## On the pressure required for a given entropy at 298 K of BP (zinc blende)

For BP (zinc blende), the pressure is sought at which the entropy at 298 K equals 9.48 J/(K·mol of atoms) within a tolerance of 0.04 J/(K·mol of atoms). The calculations are done with PBEsol in VASP. Runs are possible at 0, 5, 10 and 20 GPa, and at no intermediate or other setting.

Starting at 0 GPa, the calculation gives 9.98 J/(K·mol of atoms).

The first run, at the extreme setting, gave a value that was too high, which leaves only one direction open. The run at 10 GPa comes next and yields 9.49 J/(K·mol of atoms). This is within the tolerance, and the search ends here.